### Finding the share of Al replaced by Cd at which Al5W3 (Pmmm) reaches a target density of states near the Fermi level

I looked for the share of Al replaced by Cd that brings the density of states near the Fermi level of Al5W3 (Pmmm) to 0.613 states/eV per atom, within 0.002 states/eV per atom, using PBEsol in VASP and trying one setting after another. I should add that I can only run the calculations at 0, 5, 10 and 20 % and at nothing in between.

I started at 0 % and got 0.528 states/eV per atom. Because the run at the end of the range already gave too low a value, the remaining candidates all lay on one side of it. Of those, 5 % was next, and it gave 0.558 states/eV per atom. A straight line through the last two runs reaches the target at about 14.2 %, and the nearest setting available is 10 %, which gave 0.607 states/eV per atom. The change was in the right direction, only too small, so I moved further to 20 %. That gave 0.613 states/eV per atom. Since this lies within the tolerance, the search was complete after four runs.